We sought the pressure at which TiGeO4 (Cmmm) had a lattice parameter c of 2.925 Å, within 0.001 Å, and answered the question with PBE in CP2K. Only the settings 0, 2.5, 5 and 7.5 GPa were open to calculation.

A first run was made at 0 GPa. It gave 2.931 Å.

The value obtained so far was too high. Since pressure usually shortens the lattice parameters, the next run used 2.5 GPa, which gave 2.925 Å. With this value inside the tolerance, the search was complete after two runs.